There are 10 sheets that contain selenium to choose from, and the one wanted has a minimum direct gap of 1.57 eV, to within 0.02 eV. Its minimum direct gap is found by calculations with PBEsol in Quantum ESPRESSO, done for one candidate after another.

From previous calculations, the mean nearest-neighbour distance is known for all of the candidates. These values are collected in the table.

```
candidate   mean nearest-neighbour distance (Å)
W3MoTe2Se6                                 2.55
Hf2Se3S                                    2.59
VReSe4                                     2.46
WMoSe3S                                    2.46
Pt2SeS3                                    2.39
Mo2SeS3                                    2.41
Ga2SeS                                     2.39
Tl2Se                                      2.99
In2TeSe                                    2.73
Sn3SeS5                                    2.58
```

Earlier results for sheets that contain selenium show that those with a larger mean nearest-neighbour distance mostly have a lower value of the minimum direct gap. This was used to guide the choice of candidates. The first calculation is for Tl2Se and gives 1.53 eV. The result lies below the target, so Hf2Se3S is tried next, as its mean nearest-neighbour distance is smaller (2.59 Å). It gives 0.55 eV. Here the rule of thumb fails, because the result for Hf2Se3S moved away from the target. The mean nearest-neighbour distance alone does not decide the outcome, so the search continues. Since the result is below the target, a crystal with a smaller mean nearest-neighbour distance is chosen next. This is Pt2SeS3, whose mean nearest-neighbour distance is 2.39 Å, and it gives 1.73 eV. A straight line through the two latest results points to a mean nearest-neighbour distance near 2.42 Å. The remaining candidate closest to this is Mo2SeS3 (2.41 Å). The calculation yields 1.73 eV. Since the result is above the target, a crystal with a larger mean nearest-neighbour distance is chosen next. This is WMoSe3S, whose mean nearest-neighbour distance is 2.46 Å, and it gives 1.56 eV. After five runs, WMoSe3S is found to meet the target, with 1.56 eV.